For SiGe7 (Cm), I look for the strain along [100] under uniaxial stress at which the mean nearest-neighbour distance comes to 2.4376 Å, within 0.0005 Å, using PBEsol in GPAW. The available runs cover 0, +0.75, +1.5 and +2.25 %, with nothing in between.

Starting at 0 %, I get a value of 2.4331 Å. So far the value comes out too low. I choose +0.75 % next because stretching a crystal usually moves its atoms apart, and it gives 2.4374 Å. That result is close enough to 2.4376 Å, and the search ends after two runs.